Search among sheets that contain zirconium for a set ionisation energy

Target: an ionisation energy of 5.67 eV, within 0.05 eV, for one of 11 sheets that contain zirconium. Calculations are done one at a time with LDA in SIESTA 5.4.2. All calculations start from structures relaxed with PBE+D3(BJ).

Known band gap values for the candidates, from earlier calculations:

```
candidate             form  band gap (eV)
ZrS2              3 layers           0.82
ZrHfSeS5          2 layers           0.60
ZrCl2             2 layers           0.88
ZrMo2O8           2 layers           3.06
ZrHf2S6           2 layers           0.92
ZrSe2             4 layers           0.18
Zr2HfTiS8     single layer           0.66
ZrHfSnSe6     single layer           0.35
ZrHfSe4           3 layers           0.22
ZrSe3         single layer           0.22
Zr2TiSnN4Cl4  single layer           1.29
```

Guide for the choice: in earlier results for sheets that contain zirconium, band gap and ionisation energy mostly rise together. Beginning with Zr2TiSnN4Cl4 gives 6.82 eV. Since the value is too high, a crystal with a smaller band gap is chosen next. This is ZrHfSnSe6, with 0.35 eV, and it gives 6.03 eV. The result is above target. Next comes ZrHfSe4, whose band gap is smaller at 0.22 eV, and it gives 5.68 eV. Close enough to 5.67 eV, so this crystal is the answer. Stopped after three runs.